## Searching films that contain molybdenum for a wanted density of states near the Fermi level

This section looks for a crystal among 10 films that contain molybdenum whose density of states near the Fermi level is 0.631 states/eV per atom, give or take 0.010 states/eV per atom. Candidates are calculated one by one with PBEsol in VASP 6.6.1. Earlier calculations give the mean nearest-neighbour distance of each candidate, as listed below.

| candidate | crystal structure | film | mean nearest-neighbour distance (Å) |
|---|---|---|---|
| LiMoO2(11-20) | R-3m | 4.1 Å | 2.0054 |
| MoB2(10-10) | P6_3/mmc | 10.1 Å | 1.8969 |
| NbMo2(10-10) | P-3m1 | 11.6 Å | 2.6138 |
| AlMoSi(0001) | P3_212 | 6.6 Å | 2.5671 |
| Ta3Mo3As2N4(10-10) | – | 8 Å, As at the surface | 2.2113 |
| Ti3Mo2N5(11-20) | – | 7 Å, Mo at the surface | 2.0390 |
| CrMoCN(11-20) | P3m1 | 7.0 Å | 1.9524 |
| CrMoSn4(0001) | – | 10 Å, Mo at the surface | 2.7697 |
| TaW2Mo(010) | Cmm2 | 11.3 Å | 2.7063 |
| CoNiMoSi3(11-20) | R3m | 7.5 Å | 2.2919 |

Earlier results for films that contain molybdenum show that those with a larger mean nearest-neighbour distance mostly have a higher density of states near the Fermi level, which helps guide the choice here.

The first candidate is CrMoCN(11-20), with a density of states near the Fermi level of 0.540 states/eV per atom. That is too low, so we turn to a crystal with a larger mean nearest-neighbour distance: Ta3Mo3As2N4(10-10), whose mean nearest-neighbour distance is 2.2113 Å. It gives 0.565 states/eV per atom. With the result below the target, we try CoNiMoSi3(11-20), whose mean nearest-neighbour distance of 2.2919 Å is larger. Its result is 0.638 states/eV per atom. It therefore matches the target of 0.631 states/eV per atom, and the search is complete.